Locating a target mean nearest-neighbour distance within crystals of four elements

Among 12 crystals of four elements, one with a mean nearest-neighbour distance of 2.385 Å, within 0.030 Å, is sought. The mean nearest-neighbour distance is calculated for one candidate at a time at the r2SCAN level with VASP 6.6.1. For every candidate, the mean atomic mass is already available and is listed below.

```
candidate   structure  mean atomic mass (u)
Al3InBAs5         R3m                  58.1
Ge5SnTeSe5       P3m1                  83.7
GeSnPb3C3        Pmm2                 106.1
TiTa2Nb3C6         Pm                  63.4
Ni2PdRuGe4         Pm                  76.9
Ru8Ge2BP         I4mm                  83.0
Li6PIO5         F-43m                  21.5
TaSi4Ge4C         R3m                  59.6
Y4CdAgHg2        R-3m                 122.1
Cd6Te2Se3S       P3m1                  99.9
Sr2NbSnO6        I4/m                  48.3
LuAlSi2O7        C2/c                  33.6
```

The choice of candidates is guided by earlier results for crystals of four elements, in which those with a higher mean atomic mass mostly show a larger mean nearest-neighbour distance. Calculation of the first candidate, Sr2NbSnO6, gives 2.139 Å. The value falls short of the target, so a candidate with a higher mean atomic mass is chosen. For TiTa2Nb3C6 (63.4 u), 2.208 Å is obtained. The target is estimated at a mean atomic mass of about 102.1 u by a straight line through the last two points, and Cd6Te2Se3S, with 99.9 u, is the closest remaining choice. It gives 2.663 Å. A straight line through the last two results places the target at a mean atomic mass of about 77.6 u. Of the remaining candidates, Ni2PdRuGe4 (76.9 u) lies closest and gives 2.403 Å. This result is within the tolerance, so this crystal was identified as the one sought.